## A step-by-step screen of crystals of space group R3 for a wanted minimum direct gap

In this example we have 10 crystals of space group R3 and want to find one whose minimum direct gap is 1.211 eV, within 0.100 eV. The minimum direct gap is calculated for one candidate at a time, using PBE in GPAW. Before these calculations, the crystal structures had already been relaxed with a different method, PBEsol. The table below gives the mean atomic mass of each candidate, a value we already know before the search begins.

| candidate | mean atomic mass (u) |
|---|---|
| AlGa4InP6 | 50.5 |
| Cd2GeSnO6 | 51.2 |
| LiTi2BiO6 | 40.8 |
| LuAl2GaO6 | 39.5 |
| ScAlGa2Se6 | 68.5 |
| ZrMn2SnO6 | 41.6 |
| Li2BiAsO6 | 39.4 |
| YSc2AlO6 | 30.2 |
| YScAl2O6 | 28.4 |
| Ga2InN3 | 49.4 |

Earlier work on crystals of space group R3 shows a trend that helps here, since a higher mean atomic mass tends to come with a smaller minimum direct gap. Following this trend, we can pick the next candidate more sensibly.

For YScAl2O6, the first candidate, the result is 4.809 eV. The result is too high. Following our rule, we turn to Cd2GeSnO6, which has a higher mean atomic mass of 51.2 u, and obtain 0.912 eV. Estimate by straight line: mean atomic mass ≈ 49.5 u. Next Ga2InN3 (49.4 u): 0.917 eV. To bring the value up toward the target, we pick a crystal with a lower mean atomic mass, namely ZrMn2SnO6 with 41.6 u. It yields 1.153 eV. With this result we have found the crystal we were after, and no further calculations are needed. In total, the search for 1.211 eV took four runs.